Screening crystals of space group R-3m for transverse speed of sound

Calculations with SevenNet-l3i5 in SevenNet, carried out for one candidate at a time, are used to find which of 10 crystals of space group R-3m has a transverse speed of sound of 0.88 km/s within 0.09 km/s.

The volume per atom of every candidate is known from earlier calculations and is given in the following table.

| candidate | volume per atom (Å³) |
|---|---|
| Cs4NbTlBr12 | 41.156 |
| Ga3InCd2O8 | 12.540 |
| BaPt4O8 | 16.537 |
| KInSe2 | 28.174 |
| CoCu | 11.466 |
| MgGeO2 | 11.519 |
| LiAlTe2 | 24.922 |
| Mg2GaNi3 | 13.926 |
| Zr4SiO10 | 10.736 |
| Cs4NbGaBr12 | 40.070 |

For crystals of space group R-3m, previous results show a lower transverse speed of sound in most cases where the volume per atom is larger. This relation directs the search.

The first candidate is LiAlTe2, with a transverse speed of sound of 1.92 km/s. The value lies above the target. The search therefore moves to Cs4NbGaBr12, with a larger volume per atom of 40.070 Å³, and obtains 0.90 km/s. The result matches the target of 0.88 km/s within the tolerance, so this is the crystal that was looked for.